This entry searches 12 crystals that contain yttrium for a formation energy of -0.85 eV/atom within 0.10 eV/atom, calculating one candidate at a time by PBE in CP2K 2026.2.

For each candidate, the table gives its volume per atom from earlier calculations.

| candidate | structure | volume per atom (Å³) |
|---|---|---|
| YNbO4 | P2/c | 12.5 |
| LuYMgOs | F-43m | 21.5 |
| YScN2 | C2 | 13.2 |
| KYPt2P2 | Pmm2 | 20.9 |
| LaYSi2O7 | C2 | 14.0 |
| Y2VInO7 | Cm | 16.0 |
| YAuSn | P6_3mc | 24.1 |
| YGaP2 | P-4m2 | 26.1 |
| Li2YInO4 | I-4m2 | 12.2 |
| LaYGa2O6 | I-42m | 11.8 |
| LuYSi2O7 | C2 | 13.1 |
| YSc4N5 | I4/mmm | 12.3 |

Among crystals that contain yttrium, a larger volume per atom has mostly gone with a higher formation energy in earlier results. I let this guide which candidate to try.

LuYMgOs comes first and gives -0.12 eV/atom.

Too high. I therefore pick Y2VInO7, whose volume per atom is smaller at 16.0 Å³, and obtain -2.74 eV/atom.

A straight line through the last two results puts the target at a volume per atom of about 20.0 Å³. Of the candidates left, KYPt2P2 comes nearest with 20.9 Å³, and it gives -0.84 eV/atom.

With this result the crystal matches the target, and I stop.